At which pressure does the band gap of Ge2SiN4 (Cc) come to 2.71 eV, within 0.04 eV? This is determined here with PBE+D3(BJ) calculations carried out in VASP. Before these calculations, the structures were relaxed with a different method, PBEsol. Only the settings 0, 4, 8 and 16 GPa are available for the runs.

The initial run is made at 8 GPa and gives 3.00 eV.

The result so far is too high, but with only one point the direction of change is not yet known. A second run at 0 GPa gives 2.62 eV.

The runs at 0 GPa and 8 GPa fall on either side of the target, and so 4 GPa, lying between them, is chosen next. It yields 2.81 eV.

No available setting meets the target. The neighbouring settings 0 GPa and 4 GPa give results on either side of 2.71 eV, but both lie outside the tolerance. Of the two, 0 GPa comes closer, with 2.62 eV, and a linear interpolation between them places the target at about 1.9 GPa.